Among 10 crystals that contain magnesium, I searched for one whose effective hole mass is 0.922 mₑ to within 0.080 mₑ. Each candidate was calculated separately with PBE in CP2K. Before these calculations, I relaxed all structures with PBEsol.

For each candidate, the minimum direct gap from earlier calculations is as follows.

| candidate | structure | minimum direct gap (eV) |
|---|---|---|
| Mg3Zn3W2N8 | Pm | 3.225 |
| MgZnW2O8 | P2 | 3.177 |
| Mg5SeS4 | R3m | 2.611 |
| La2MgTiO6 | P4/mmm | 1.900 |
| Mg2CrMoO8 | Amm2 | 2.635 |
| Mg2SiGeO6 | R3 | 4.765 |
| MgZn7S8 | Pm | 2.307 |
| MgO | R-3m | 4.067 |
| MgZn7Te8 | Pm | 1.334 |
| MgZn5Se6 | R3 | 1.483 |

Among crystals that contain magnesium, earlier results indicate that a larger minimum direct gap usually comes with a larger effective hole mass. This tells me which candidate to try.

Starting candidate: Mg3Zn3W2N8, result 1.389 mₑ. To bring the value down, I picked Mg2CrMoO8, with a smaller minimum direct gap (2.635 eV), and got 2.500 mₑ. For Mg2CrMoO8 the value moved the wrong way, so the minimum direct gap is only a rough guide. The search continued. To bring the value down, I picked MgZn7Te8, with a smaller minimum direct gap (1.334 eV), and got 0.242 mₑ. By a linear estimate from the last two results, the target corresponds to a minimum direct gap near 1.726 eV. The closest candidate left is La2MgTiO6, at 1.900 eV. It gave 0.974 mₑ. The calculation for La2MgTiO6 gave 0.974 mₑ, which meets the target of 0.922 mₑ. The search took four runs.